The strain along [0001] under uniaxial stress at which the density of Ge3N4 (P6_3/m) reaches 5.164 g/cm³, within 0.007 g/cm³, was determined by calculations with PBE in VASP. Calculations are restricted to the settings -2, -1, 0, +1 and +2 %, and no others can be run.

First, a run at 0 % was made, giving 5.118 g/cm³. So far the value is too low. The next setting, −1 %, was picked on the side indicated by the fact that stretching a crystal usually lowers its density, and it gave 5.149 g/cm³. The last step went the right way but not far enough, so −2 %, further on, was run next. It gave 5.182 g/cm³. Neither −2 % nor −1 % gives a result within the tolerance, although the target of 5.164 g/cm³ lies between their results and no available setting lies between them. The closest value, 5.149 g/cm³, was obtained with −1 %. The target would be reached at about −1.5 % on a straight line between the two.